I wanted to know at which biaxial strain in the (0001) plane the volume per atom of Pd2TeSe (P-6m2) reaches 20.56 Å³, within 0.04 Å³. I answered this with calculations using PBE in CP2K 2026.2. I can only run the calculation at the following settings: -2, -1, 0, +1 and +2 %.

My first run was at 0 %, and the result is 20.88 Å³. So far the value is too high. Since stretching a crystal usually gives it more volume, I moved to -2 %, which gives 20.56 Å³. This is within the tolerance, so I ended the search here.